### Finding the biaxial strain in the (001) plane that gives Ti4VCrC4 (C2/m) a chosen density of states near the Fermi level

This search concerns Ti4VCrC4 (C2/m). We want its density of states near the Fermi level to come to 0.463 states/eV per atom, within 0.005 states/eV per atom, by choosing the biaxial strain in the (001) plane. Each setting is calculated with LDA in VASP 6.6.1. Only a fixed set of settings is available. These are -3.6, -2.4, -1.2 and 0 %.

The first setting tried is 0 %. It yields 0.569 states/eV per atom. The first run sits at one end of the available settings. Its value is too high. Settings on one side remain to be tried. Next comes -1.2 %, with a result of 0.529 states/eV per atom.

A linear estimate from the last two runs points to about -3.2 %. We take the nearest setting, -3.6 %. The result is 0.461 states/eV per atom. This result matches 0.463 states/eV per atom within the tolerance. So the search is complete.